# Tuning the effective hole mass of SbI3 (P6_3) by strain along [11-20] under uniaxial stress

The strain along [11-20] under uniaxial stress at which the effective hole mass of SbI3 (P6_3) equals 3.0 mₑ within 0.1 mₑ is sought. Calculations are carried out with GLLB-SC in GPAW 26.7.0. The geometries are those obtained from an earlier relaxation with r2SCAN+D3(BJ). No setting other than -3.6, -2.4, -1.2 and 0 % can be used in a run.

Starting at -2.4 %, the first result is 2.4 mₑ. This value is below the target. Since the direction of the required change cannot be inferred from a single run, a second run is made at -1.2 %, which gives 2.6 mₑ. To continue the change that moved the value toward the target, the next run is placed at 0 %. The result is 3.0 mₑ. The target is thereby met within the tolerance, so no further runs are made.

The runs described in this section are collected below in the sequence in which they were made.

| strain (%) | hole mass (mₑ) |
|---|---|
| -2.4 | 2.4 |
| -1.2 | 2.6 |
| 0 | 3.0 |